For SrCuO2 (P4/mmm), the strain along [001] under uniaxial stress is sought at which the density comes to 5.59 g/cm³, with a tolerance of 0.01 g/cm³. The runs are rMS-RPBEl calculations performed in VASP. Within the present scheme, calculations are possible exclusively at -1.5, -0.75, 0, +0.75 and +1.5 %.

Starting at 0 %, the calculation returns 5.53 g/cm³.

The current value is too low. It is known that stretching a crystal usually lowers its density. The search therefore moves to -1.5 %, which yields 5.59 g/cm³. The result is within the tolerance, so the search is complete after two runs.